## Adjusting pressure to set the mean nearest-neighbour distance of AlN (wurtzite)

Target: a mean nearest-neighbour distance of 1.8773 Å (tolerance 0.0009 Å) for AlN (wurtzite), adjusted through the pressure. Method: PBEsol, ABINIT. Calculations are available only at 0, 1.5, 3, 4.5 and 6 GPa.

The initial calculation at 6 GPa yields 1.8734 Å. It is known that pressure usually brings the atoms closer together. As the value so far is too low, the next run used 4.5 GPa and yielded 1.8777 Å.

With this result inside the tolerance, the search is complete. It required two runs. An interpolation between the runs gives about 4.64 GPa as the setting for exactly 1.8773 Å.